Volume per atom of SrAlSiH (P3m1) as a function of share of Sr replaced by Ba

Problem: at which share of Sr replaced by Ba does the volume per atom of SrAlSiH (P3m1) reach 18.34 Å³, within 0.10 Å³? Calculations with PET-OMAD-S in UPET answer this. The set of settings for which results can be obtained is limited to 0, 33.3, 66.7 and 100 %.

The search begins at 66.7 %, where the value is 19.72 Å³.

Too high, direction unknown. Second run at 33.3 %: 19.06 Å³.

The last step went the right way but not far enough, so the next run is at 0 %, further on. It gives 18.37 Å³.

With 18.37 Å³ at 0 %, the condition is fulfilled after three runs.